A crystal with a minimum direct gap of 1.7 eV (tolerance 0.1 eV) is sought among 9 crystals of space group Pm-3m that contain oxygen. Each candidate is calculated in turn, using r2SCAN in VASP.

The mean nearest-neighbour distance of each candidate, taken from earlier calculations, is listed below.

```
candidate  mean nearest-neighbour distance (Å)
Ca3SnO                                    2.61
Ca3GeO                                    2.55
Rb3AuO                                    2.99
Ca3ZnO4                                   2.35
Mg3CdO4                                   2.20
Ca3SiO                                    2.55
SrCd3O4                                   2.42
Hf3SnO8                                   2.18
Ca3PbO                                    2.63
```

In earlier results for crystals of space group Pm-3m that contain oxygen, the minimum direct gap is mostly smaller where the mean nearest-neighbour distance is larger. This was taken as a guide for the search among crystals of space group Pm-3m that contain oxygen.

First run, Ca3SnO: minimum direct gap 0.2 eV. Since the result is too low, Ca3ZnO4 follows, its mean nearest-neighbour distance being smaller at 2.35 Å. It gives 1.7 eV. With this result the search ends, since this crystal is the one being looked for.